Searching among crystals that contain calcium for a target band gap

The search covers 11 crystals that contain calcium, of which one with a band gap of 2.968 eV, to within 0.200 eV, is required. Each candidate is calculated individually with WC in GPAW. Relaxation of the crystal structures was carried out in advance with PBEsol.

The following table lists the candidates together with their known mean atomic mass.

| candidate | structure | mean atomic mass (u) |
|---|---|---|
| BaCaF4 | R-3m | 42.23 |
| CaMg2Bi2 | P-3m1 | 101.33 |
| Ca3Ag3AsP2 | P-6 | 64.52 |
| CaAs2O6 | P-31m | 31.77 |
| Ca2HfPbO6 | I4/m | 56.18 |
| CaTiO2F2 | R3m | 26.32 |
| SrCaO2 | P-6m2 | 39.92 |
| CaTa2O6 | P-31m | 55.33 |
| CaBe2As2 | P-3m1 | 41.59 |
| Ca2TiPbO6 | I4/m | 43.12 |
| CaHgI3 | R3c | 124.27 |

The choice is guided by a trend in earlier results for crystals that contain calcium: those with a higher mean atomic mass mostly show a smaller band gap.

1. For CaMg2Bi2, the first candidate, the calculation yields 0.592 eV.
2. This result is too low, so a crystal with a lower mean atomic mass is taken next: Ca3Ag3AsP2, with a mean atomic mass of 64.52 u. It gives 0.000 eV.
3. Contrary to the rule of thumb, the calculation for Ca3Ag3AsP2 moves the result away from the target, so factors other than the mean atomic mass must play a part. The search continues. Being too low, this value points to a crystal with a lower mean atomic mass. CaTiO2F2, with 26.32 u, is calculated next and gives 2.812 eV.

With this value, the crystal meets the target of 2.968 eV and the search is complete after three runs.